The aim here is to find the biaxial strain in the (0001) plane at which In5As2P3 (R3m) has a strain normal to the plane of −0.779 %, give or take 0.100 %, using calculations with PBEsol in VASP. The calculations can only be run at a fixed set of settings, however: -2.4, -1.2, +1.2 and +2.4 %.

The first run, at −2.4 %, gives 1.508 %. So far the value is too high. Since a crystal that is stretched in a plane usually gets thinner across it, the next setting to try is +1.2 %, which gives −0.722 %. The result is within the tolerance, so the search finishes after two runs.